For Pb (fcc), the pressure is sought at which the Drude plasma energy equals 9.73 eV to within 0.02 eV. The Drude plasma energy is calculated with PBEsol using GPAW 26.7.0. It should be recorded that runs were possible at 0, 1, 2 and 3 GPa and at no other settings.

A first calculation was made at 3 GPa. It gave 10.02 eV.
Because the first run was made at the extreme setting and its result was too high, the search can proceed in one direction only. The run at 1 GPa followed and gave 9.72 eV.
The result agrees with the target of 9.73 eV within the tolerance, so no further runs are needed. The search took two runs.
For a result of exactly 9.73 eV, interpolation between the runs indicates about 1.07 GPa.